Among 10 crystals that contain tellurium, we look for a Fermi velocity of 3.18 ×10⁵ m/s within 0.20 ×10⁵ m/s. Candidates are run one after another, with PBE in CP2K. All crystal structures had been relaxed with PBEsol before these calculations.

Each candidate's mean atomic mass is given here:

```
candidate           mean atomic mass (u)
Co2TeO (P3m1)                       65.4
MnTe (NiAs type)                    91.3
CrCdTeS (P3m1)                      81.0
Ga2TeS (R-3m)                       74.8
ScTe (zinc blende)                  86.3
HgPbTe2 (R-3m)                     165.7
YAgTeO (R3m)                        85.1
MnCrTeS (P3m1)                      66.6
Ni2TeO (P3m1)                       65.2
CrNiTe2 (P-3m1)                     91.5
```

Earlier results show a trend for crystals that contain tellurium. A higher mean atomic mass usually comes with a higher Fermi velocity. We choose candidates with this in mind.

We start with HgPbTe2, which gives 7.31 ×10⁵ m/s. Above target. CrNiTe2 has a lower mean atomic mass, 91.5 u, and gives 4.07 ×10⁵ m/s. The linear estimate is a mean atomic mass of about 71.1 u. The closest remaining candidate is Ga2TeS, at 74.8 u, which gives 9.73 ×10⁵ m/s. For Ga2TeS, the value moved away from the target. The mean atomic mass does not explain everything, so we keep searching. Since the result is too high, the next candidate has a lower mean atomic mass: Ni2TeO, at 65.2 u, giving 3.18 ×10⁵ m/s. This crystal fits, and the search is done after four runs.